Among 13 sheets that contain indium, we seek one with a minimum direct gap of 0.939 eV to within 0.050 eV, calculating the minimum direct gap with r2SCAN+D3(BJ) in the unnamed plane-wave code for one candidate at a time.

Previously computed values of the mean nearest-neighbour distance are collected for all candidates in the following table.

| candidate | form | mean nearest-neighbour distance (Å) |
|---|---|---|
| In2Se3 | single layer | 2.5945 |
| GaIn5Se6 | single layer | 2.5928 |
| InTe | single layer | 2.8138 |
| InSbTe2Se | single layer | 2.9219 |
| InBiTe3 | single layer | 2.9984 |
| Ga4In2SeS5 | 2 layers | 2.3894 |
| In4TeSeS2 | single layer | 2.5826 |
| InSbSe3 | 2 layers | 2.7584 |
| Ga3In3TeSe5 | 2 layers | 2.5223 |
| In2SeS | single layer | 2.5832 |
| InSbS | 4 layers | 2.6243 |
| In2Bi2Sb2Te9 | 2 layers | 2.9750 |
| In2TeSe | 2 layers | 2.7404 |

Among sheets that contain indium, previous calculations show that a larger mean nearest-neighbour distance generally accompanies a smaller minimum direct gap. The selection is informed by this correlation.

1. The first candidate, In2Se3, gives a minimum direct gap of 1.759 eV.
2. As this exceeds the target, a crystal with a larger mean nearest-neighbour distance is chosen next: InSbTe2Se, with 2.9219 Å, which gives 0.962 eV.

The result agrees with 0.939 eV within the tolerance, so this crystal is the one sought.